The volume per atom of AlNi (CsCl type) was calculated with LAMMPS at the EAM level for several values of the pressure, until a value of 10.981 Å³ was reached within 0.020 Å³. The search is limited to the values 0, 1.5, 3 and 6 GPa, at which calculations can be performed.

At 0 GPa, a value of 11.357 Å³ was obtained.

The value obtained so far was too high. Since pressure lowers the volume per atom, the search moved to 3 GPa, which gave 11.154 Å³.

A linear estimate from the previous two runs suggests 5.6 GPa. Accordingly, 6 GPa was chosen as the nearest available setting, yielding 10.971 Å³.

With this value, the target is reproduced within the tolerance, and the search was terminated.